### Setting the volume per atom of LiHS (Pmc2_1) by strain along [010] under uniaxial stress

The aim here is to find the strain along [010] under uniaxial stress at which LiHS (Pmc2_1) has a volume per atom of 15.179 Å³, give or take 0.010 Å³. Each run uses PBEsol in VASP 6.6.1. The available settings are limited to -3, -2, -1 and 0 %.

At −1 %, the first result is 15.081 Å³.

0 % comes next, because the value is too low and stretching a crystal usually gives it more volume. This run gives 15.179 Å³.

Close enough to 15.179 Å³, so no further runs are needed.